Target: a transverse strain of 0.619 % for CaSO4 (F-43m), within 0.080 %. The setting to vary is the strain along [111] under uniaxial stress. All runs use PET-MAD-S 1.6 in UPET 0.3.1. The search is limited to -2, -1, +1 and +2 %. Runs cannot be made at any other setting.

At -2 %, the first calculation gives 0.849 %. The value so far is too high. It is known that a crystal that is stretched in one direction usually shrinks across it. The next setting is therefore -1 %. It gives 0.442 %. No available setting reaches 0.619 % within the tolerance. The target lies between the results of -2 % and -1 %, which are neighbours. Of these, -1 % is closer, at 0.442 %. The line joining the two results meets the target at about -1.4 %.